I want to find the pressure at which Al2Cu (antifluorite) has a Fermi velocity of 11.57 ×10⁵ m/s, to within 0.01 ×10⁵ m/s. The runs use PBE in SIESTA. For reference, the settings that can be run are 0, 5, 10 and 20 GPa. Values in between cannot be computed directly.

At 0 GPa the result is 11.45 ×10⁵ m/s. Only one direction is open now. The first run used the setting at the edge of the range and fell short, so the next run uses 5 GPa. Its result is 11.51 ×10⁵ m/s. Linearly, the last two runs point to about 10.0 GPa. The run at 10 GPa, as close as the settings allow, gives 11.53 ×10⁵ m/s. A straight line through the last two runs reaches the target at about 20.0 GPa. The nearest available setting is 20 GPa, which gives 11.57 ×10⁵ m/s. That is close enough to the target of 11.57 ×10⁵ m/s, and the search stops after four runs.

For reference, here are all of these runs in the order they were carried out.

\begin{tabular}{lr}
\hline
pressure (GPa) & mean Fermi velocity (×10⁵ m/s) \\
\hline
0 & 11.45 \\
5 & 11.51 \\
10 & 11.53 \\
20 & 11.57 \\
\hline
\end{tabular}